The biaxial strain in the (001) plane required for a target volume per atom in Ge5SnN8 (Pm)

A series of PBEsol calculations with VASP 6.6.1 was used to identify the biaxial strain in the (001) plane at which the volume per atom of Ge5SnN8 (Pm) comes to 13.083 Å³, within 0.040 Å³. Calculations are available only at the following settings: -1.2, 0, +1.2 and +2.4 %.

The first setting, 0 %, gives a value of 12.995 Å³. Because stretching a crystal usually gives it more volume, a value that is too low indicates on which side the target lies. The next run was therefore made at +2.4 % and yielded 13.361 Å³.

Since the target falls between the values obtained at 0 % and +2.4 %, we chose +1.2 %, which lies between them. This yields 13.187 Å³. Neither 0 % nor +1.2 %, although adjacent and bracketing the target of 13.083 Å³, yields a result within the tolerance. The closest is obtained with 0 %, at 12.995 Å³. A linear estimate between the two results gives about +0.6 % for the point at which the target would be met.

All of the calculations discussed in this section are listed below in the order of execution.

| strain (%) | volume per atom (Å³) |
|---|---|
| 0 | 12.995 |
| 2.4 | 13.361 |
| 1.2 | 13.187 |